**Determination of the biaxial strain in the (001) plane that sets the volume per atom of Na3NbO8 (I-42m)**

Target: a volume per atom of 12.95 Å³ for Na3NbO8 (I-42m), within 0.02 Å³. Variable: biaxial strain in the (001) plane. Method: PBE in GPAW. For this search, runs are limited to -2, -1, 0, +1 and +2 %.

Run 1 is made at 0 %. Result: 13.05 Å³.

So far the result is too high. It is known that stretching a crystal usually gives it more volume. The next setting is therefore −2 %, and it yields 12.86 Å³.

By a linear estimate through the last two points, the target lies at about −1.1 %. The next run uses −1 % and yields 12.95 Å³.

The result matches 12.95 Å³ within the tolerance. The search ends here.